For AlGaIn6S8 (Amm2), we want to find the biaxial strain in the (010) plane at which the strain normal to the plane comes to 3.141 %, within 0.300 %. We answer this with calculations using r2SCAN in VASP. Before we look for an answer, keep in mind that calculations can only be run at a fixed set of settings, namely -2.4, -1.2, +1.2 and +2.4 %.

As a starting point we choose +1.2 %, and the calculation gives -1.315 %. Let us use what we know from physics. The current value is too low, and a crystal that is stretched in a plane usually gets thinner across it. That points us toward -2.4 %, and the calculation gives 3.054 %. This is close enough to the target of 3.141 %, so the search ends after two runs.